The question is which biaxial strain in the (0001) plane brings the density of Ga2InN3 (P6_3mc) to 6.37 g/cm³, within 0.01 g/cm³. Calculations with PBE in VASP answer it. Runs are possible only at -1.5, -1, -0.5 and 0 %.

Run one is at 0 %. It gives 6.23 g/cm³. The value so far is too low. It is known that stretching a crystal usually lowers its density. This points to -0.5 %. The run there gave 6.27 g/cm³. The linear estimate from the last two runs is about -1.75 %. The closest setting on offer is -1.5 %. The result is 6.37 g/cm³. This meets the target of 6.37 g/cm³ within the tolerance. The search stops after three runs.

The table lists every run described above, in the order made.

```
strain (%),density (g/cm³)
0,6.23
-0.5,6.27
-1.5,6.37
```